## Selecting a crystal by volume per atom from crystals of space group I4mm

Which of 11 crystals of space group I4mm has a volume per atom of 10.4 Å³, within 0.3 Å³? The volume per atom is calculated with LAK in VASP, one candidate at a time. The mean atomic mass of each candidate is already known:

```
candidate,mean atomic mass (u)
CrAlMo,58.31
Ti3NbMoN5,40.25
SrPtGe3,100.12
ZrTiPb2O6,64.95
Hf2TiSnPb4O12,77.22
AlWMo,102.26
TiCu2AgW,93.33
SrPtSn3,127.77
TiTaCu2Ag,92.76
SrPtSi3,73.39
MnAlMo,59.29
```

Earlier results for crystals of space group I4mm show that those with a higher mean atomic mass mostly have a larger volume per atom. This guides the choice among the candidates.

The calculation for SrPtSi3 comes first and yields 18.6 Å³.

The value is too high. With a lower mean atomic mass of 58.31 u, CrAlMo is next and gives 14.4 Å³.

A straight line through the last two results puts the target at a mean atomic mass of about 43.95 u. Of the crystals left, Ti3NbMoN5 comes nearest (40.25 u) and gives 10.2 Å³.

Ti3NbMoN5 meets the target with 10.2 Å³, after three runs.